Matching a required estimated Vickers hardness within a set of crystals of four elements

This search looked for a crystal among 10 crystals of four elements whose estimated Vickers hardness was 3.8 GPa to within 0.1 GPa. Each candidate was calculated separately with PBEsol in SIESTA.

For each candidate, bulk modulus was available from earlier calculations and is shown here.

| candidate | structure | bulk modulus (GPa) |
|---|---|---|
| AlGa2SbAs2 | P3m1 | 62.0 |
| GaIn2Sb2As | Imm2 | 48.9 |
| GaInSbAs | Pmm2 | 52.5 |
| AlGa2InSb4 | Pmm2 | 48.8 |
| GaInSbP | Pmm2 | 56.9 |
| AlGa2SbP2 | P3m1 | 70.0 |
| Al3SbAsP | P3m1 | 67.2 |
| AlGa2As2P | Imm2 | 73.7 |
| AlGaSbP | Pmm2 | 65.0 |
| AlGaSbAs | P3m1 | 60.7 |

Among crystals of four elements, a higher bulk modulus had mostly gone with a higher estimated Vickers hardness in earlier results, and the choice was guided by this.

The first calculation, for Al3SbAsP, gave 5.6 GPa.

Since the last result exceeded the target, GaIn2Sb2As was tried next, as its bulk modulus of 48.9 GPa was lower. It gave 3.8 GPa.

This crystal met the tolerance, and the search ended with it. In total, two runs were made.